## Finding the biaxial strain in the (0001) plane that gives Se (P3_121) a chosen density

This section searches for the biaxial strain in the (0001) plane that gives Se (P3_121) a density of 4.694 g/cm³, within 0.010 g/cm³, using rVV10 in the unnamed plane-wave code. In this workflow the setting can take the values 0, +1, +2 and +3 % and nothing in between.

We start at 0 % and obtain 4.899 g/cm³. The current value is too high. Since stretching a crystal usually lowers its density, the next setting has to lie on the side that corrects this, which is +1 %. It gives 4.830 g/cm³. Fitting a straight line to the last two runs places the target at about +3.0 %. We take +3 %, the nearest available setting, which yields 4.692 g/cm³. With that, the target is reached within the tolerance and the workflow stops.